The aim is to find the pressure at which MnNiSi (P6_3/mmc) has a maximum lasting d-shell moment of 2.163 μB, to within 0.010 μB. Calculations were carried out with PBEsol+DMFT in w2dynamics 1.1.5 on the bands of Quantum ESPRESSO 7.5. The geometries were taken from an earlier relaxation performed with PBEsol. The calculations assume a paramagnet at 600 K. Runs can be carried out at 0, 1.5, 3 and 6 GPa and at no other settings.

The search begins at 1.5 GPa, where the result is 2.235 μB. The value is too high. To establish which way to move, a further run is made at 3 GPa, with the result 2.169 μB. This result is close enough to the target, within the stated tolerance, and the search ends at this point.